Among 8 crystals of two elements, the aim is to find one with a density of 7.25 g/cm³, within 0.20 g/cm³. The density is calculated with vdW-DF-cx in SIESTA 5.4.2, one candidate at a time. The following table gives the known mean atomic mass of each candidate.

| candidate | mean atomic mass (u) |
|---|---|
| CsH (rock salt) | 67.0 |
| BaC2 (R-3m) | 53.8 |
| PtTe2 (CdI2 type) | 150.1 |
| TaS2 (P6_3/mmc) | 81.7 |
| CdS (wurtzite) | 72.2 |
| CaF2 (fluorite) | 26.0 |
| HgSe (zinc blende) | 139.8 |
| K2Se (antifluorite) | 52.4 |

In crystals of two elements, the density has mostly increased with the mean atomic mass in earlier results. The search relies on this tendency when choosing candidates. CaF2 is calculated first. The result is 3.18 g/cm³. The target lies above this value. The next crystal should have a higher mean atomic mass, and TaS2, at 81.7 u, is chosen. Its result is 7.38 g/cm³. With this result the sought crystal is found. The search is complete.